For KNaAl2Te4 (I422), we are looking for the strain along [001] under uniaxial stress that gives a volume per atom of 29.331 Å³ within 0.060 Å³. Each run is a PET-OMAD-S calculation in UPET. For now, the set of settings we can run is limited to -3, -1.5, 0, +1.5 and +3 %.

First up is the run at 0 %, which gives 29.587 Å³.

So far the result is too high. Since stretching a crystal usually gives it more volume, we moved to −3 % next, and that gave 29.026 Å³.

Drawing a straight line through the last two results puts the target near −1.4 %. We ran the closest available setting, −1.5 %, and got 29.296 Å³.

That result falls inside the tolerance, which completes the search.

The runs above are summed up in the table that follows, in the order we ran them.

| strain (%) | volume per atom (Å³) |
|---|---|
| 0 | 29.587 |
| −3 | 29.026 |
| −1.5 | 29.296 |